Which of these 8 crystals of space group R3m has a density of states near the Fermi level of 0.634 states/eV per atom, within 0.020 states/eV per atom? We find out by running vdW-DF in SIESTA on one candidate at a time. The geometry comes from another method: we relax each crystal structure with PBE before computing anything else.

The table gives the mean atomic mass of each candidate, which we know from the start:

| candidate | mean atomic mass (u) |
|---|---|
| TiTaSiC | 67.2 |
| TaNbSiC | 78.5 |
| TiWC | 81.2 |
| ZrTaSiC | 78.1 |
| Ga2SbP | 73.0 |
| HfTi4CN4 | 43.8 |
| HfTiC | 79.5 |
| Al2CuAg | 56.3 |

Among crystals of space group R3m, a higher mean atomic mass mostly goes with a higher density of states near the Fermi level, judging by earlier results. That guides our choice here.

1. We begin with TiTaSiC and get 0.609 states/eV per atom.
2. Too low. We move to a higher mean atomic mass and take Ga2SbP, whose mean atomic mass is 73.0 u. It gives 0.041 states/eV per atom.
3. With Ga2SbP, we move further from the target instead of closer. So mean atomic mass doesn't decide everything, and we go on. Since we're below the target, we try TiWC, with its higher mean atomic mass of 81.2 u. It gives 0.712 states/eV per atom.
4. The linear estimate from our last two results points to a mean atomic mass of about 80.2 u. We take HfTiC, nearest at 79.5 u, and get 0.626 states/eV per atom.

This crystal fits 0.634 states/eV per atom, and the search ends here after four runs.